Which biaxial strain in the (001) plane brings the in-plane stress of GaB2N3 (Imm2) to -8.950 GPa, give or take 0.900 GPa? Runs with PET-OMAD-S in UPET settle it. The available runs cover -1.6, -0.8, +0.8 and +1.6 % and nothing in between.

The search opens at -0.8 %, where the result is -4.595 GPa.

It is known that more stretching needs more tensile stress. With the current value too high, the search moves to -1.6 % and obtains -9.471 GPa.

With the target reached within the tolerance, no further runs are needed. In total the search took two runs.

Between the runs, interpolation puts the exact value of -8.950 GPa at about -1.515 %.